# Finding a crystal with a wanted Debye temperature among crystals that contain potassium

This search goes through 12 crystals that contain potassium looking for a Debye temperature of 140 K within 10 K. The Debye temperature of each candidate comes from a separate MACE-MPA-0 calculation in MACE.

The table below lists the volume per atom of each candidate, taken from earlier calculations.

```
candidate          volume per atom (Å³)
KZr2AlO6 (Fm-3m)                  14.68
KTa2AgO6 (P4/mmm)                 12.97
KAl9Co2 (P6/mmm)                  17.90
K2AgBi (Cmcm)                     36.64
KLuTe2 (R-3m)                     34.94
K3Sr (Cu3Au type)                 68.38
K2BaS2 (P-3m1)                    33.29
CsKSnH6O6 (R3)                    12.56
KSr2AsCl2 (P-6m2)                 32.22
KLaHfO4 (P4/nmm)                  16.16
KScHf2O6 (Amm2)                   14.07
KCeTiO4 (P4/nmm)                  14.51
```

In earlier results for crystals that contain potassium, the Debye temperature was mostly lower where the volume per atom was larger. We use that to pick the next candidate. We start with KTa2AgO6, which gives 491 K. We need to come down, so we try KLuTe2, whose volume per atom of 34.94 Å³ is larger. The calculation gives 174 K. A straight line through the last two results puts the target at a volume per atom of about 37.30 Å³. Of the candidates left, K2AgBi comes nearest with 36.64 Å³, and it gives 142 K. That matches 140 K within the tolerance, so this crystal is the one, found after three runs.